Searching films with (10-10) faces that contain tellurium for a chosen surface energy

The goal is a crystal with a surface energy of 0.359 J/m², within 0.010 J/m², from a pool of 12 films with (10-10) faces that contain tellurium. Calculations with PET-OMat-S, run in UPET 0.3.1, check the candidates one by one.

Each candidate's mean nearest-neighbour distance has been calculated before. The values are as follows.

| candidate | crystal structure | film | mean nearest-neighbour distance (Å) |
|---|---|---|---|
| Pb3Te2Se(10-10) | P-3m1 | 11.6 Å | 3.04 |
| CdSn2Te3(10-10) | P-3m1 | 7.8 Å | 2.93 |
| NiTe2(10-10) | CdI2 type | 16.6 Å | 2.55 |
| PtTe2(10-10) | CdI2 type | 7.0 Å | 2.67 |
| MgTe(10-10) | NiAs type | 11.0 Å | 2.94 |
| PdTe(10-10) | NiAs type | 14.4 Å | 2.78 |
| NiCuTe2(10-10) | P-3m1 | 10.8 Å | 2.61 |
| RhTe2(10-10) | CdI2 type | 10.2 Å | 2.61 |
| CoTe(10-10) | NiAs type | 10.0 Å | 2.55 |
| ZnNiTe2(10-10) | P-3m1 | 7.3 Å | 2.66 |
| MnTe(10-10) | NiAs type | 7.3 Å | 2.76 |
| PtTe(10-10) | NiAs type | 11.0 Å | 2.79 |

The search is guided by earlier results for films with (10-10) faces that contain tellurium, in which a larger mean nearest-neighbour distance usually came with a lower surface energy.

The search starts with ZnNiTe2(10-10), whose surface energy turns out to be 0.197 J/m². That is too low, so the next candidate should have a smaller mean nearest-neighbour distance: CoTe(10-10), at 2.55 Å. It gives 0.517 J/m². That is too high, so the next candidate should have a larger mean nearest-neighbour distance: NiCuTe2(10-10), at 2.61 Å. It gives 0.354 J/m². This crystal meets the target, and the search stops here.